The task here is to pick out, from 10 crystals with the rock-salt structure, one with a mean nearest-neighbour distance of 2.47 Å to within 0.03 Å. The mean nearest-neighbour distance is calculated one crystal after another, using TPSS in VASP 6.6.1.

The candidates, with their mean atomic mass, which is known already:

\begin{tabular}{lr}
\hline
candidate & mean atomic mass (u) \\
\hline
ZrB & 51 \\
TiP & 39 \\
ScN & 29 \\
HfGe & 126 \\
ScS & 39 \\
HfC & 95 \\
TaGe & 127 \\
PbSe & 143 \\
GeS & 52 \\
SrSe & 83 \\
\hline
\end{tabular}

Past results on crystals with the rock-salt structure point one way. A higher mean atomic mass usually comes with a larger mean nearest-neighbour distance, and that helps decide what to try.

I started with SrSe, which gives a mean nearest-neighbour distance of 3.15 Å. Too high. Going to a lower mean atomic mass, I picked ScN (29 u), which gives 2.26 Å. The result is below the target, so the next candidate should have a higher mean atomic mass. GeS has 52 u and comes out at 2.72 Å. That's too high, so next is a crystal with a lower mean atomic mass: TiP, at 39 u. It gives 2.49 Å. So this crystal is the one, and no further candidates need checking.